The aim here is to find the thickness of a film with (110) faces at which HfRu (CsCl type) attains a density of states near the Fermi level of 0.443 states/eV per atom, to within 0.010 states/eV per atom. The density of states near the Fermi level is computed with PBEsol in VASP. Calculations are available only at the following settings: 4.5, 9.1, 13.6 and 18.1 Å.

The first run, at 9.1 Å, gives 0.617 states/eV per atom.

Being above the target, this result calls for a second run to fix the direction. At 18.1 Å, the value is 0.438 states/eV per atom.

This meets the target of 0.443 states/eV per atom within the tolerance, which concludes the search after two runs.